Determination of the biaxial strain in the (001) plane that yields a prescribed band gap in Tl4PbTe3 (I4/mcm)

A sequence of runs with PBE0 in VASP 6.6.1 is carried out to identify the biaxial strain in the (001) plane at which the band gap of Tl4PbTe3 (I4/mcm) equals 1.16 eV within 0.01 eV. The crystal structures had previously been relaxed with r2SCAN. The settings considered here are restricted to 0, +0.75, +1.5 and +2.25 %.

The search is begun at 0 %, where 1.07 eV is found. The first calculation used the setting at one end of the range and gave a value below the target. The search was accordingly restricted to the remaining side, where +1.5 % yielded 1.26 eV.

From a straight line through the two most recent results, the target is expected at about +0.71 %. The run is made at +0.75 %, the nearest available setting, and gives 1.16 eV. The target is thus reached within the tolerance, and the search was completed after three runs.

A complete list of the runs, arranged chronologically, is given in the following table.

\begin{tabular}{lr}
\hline
strain (\%) & band gap (eV) \\
\hline
0 & 1.07 \\
1.5 & 1.26 \\
0.75 & 1.16 \\
\hline
\end{tabular}